Let's find the biaxial strain in the (0001) plane at which the band gap of SnSeS (P3m1) hits 0.642 eV, within 0.006 eV. We use FLEUR MaX-R8.1 with PW91 for each run. We took the structures as relaxed with PBE+D3(BJ) and did not relax them again. The settings we can run are -0.5, 0, +0.5 and +1 %, and those are the only ones available to us.

A first run at 0 % gives 0.722 eV.

That is too high, and from one run we can't tell which way to go. So we try +1 % as well, which gives 0.642 eV.

That meets the target: at +1 % the value is 0.642 eV, close enough to 0.642 eV. It took two runs in total.